Searching crystals of space group Cmmm for a target mean nearest-neighbour distance

Among 15 crystals of space group Cmmm, we seek one whose mean nearest-neighbour distance equals 2.14 Å within 0.04 Å. The mean nearest-neighbour distance is computed with r2SCAN in VASP 6.6.1, for a single candidate per run. For every candidate, the mean atomic mass is known beforehand. It is given in the following table.

\begin{tabular}{lr}
\hline
candidate & mean atomic mass (u) \\
\hline
VCoO4 & 28.98 \\
NbRe & 139.56 \\
Lu3NbO7 & 66.35 \\
BaPd3O4 & 65.07 \\
Ba2SrTi3O9 & 43.32 \\
Co3RuSi8 & 41.88 \\
NbW5 & 168.68 \\
YSc2InN4 & 43.71 \\
ZrTa3C4 & 85.26 \\
LaCuPt4 & 163.80 \\
VRu2WO8 & 47.08 \\
SiGe2PbO8 & 42.38 \\
InAu3BiSb & 172.75 \\
Al7InN8 & 25.98 \\
Zr4CN3 & 52.37 \\
\hline
\end{tabular}

Earlier results for crystals of space group Cmmm show that those with a higher mean atomic mass mostly have a larger mean nearest-neighbour distance. This guides the choice of the next candidate.

For YSc2InN4, the first candidate, the mean nearest-neighbour distance is 2.31 Å. That is too high, so a crystal with a lower mean atomic mass is next: Al7InN8, with a mean atomic mass of 25.98 u. It gives 1.99 Å. Linear estimate from the last two points: a mean atomic mass of about 34.29 u. The closest remaining candidate is VCoO4, at 28.98 u, and it yields 1.87 Å. VCoO4 does not follow the rule of thumb: its result lies further from the target. This shows that the mean atomic mass is not all that matters. The search continues. We are below the target and go to a higher mean atomic mass: the calculation for Ba2SrTi3O9, with a mean atomic mass of 43.32 u, yields 2.14 Å. The search is complete: this is the crystal we were after, found after four runs.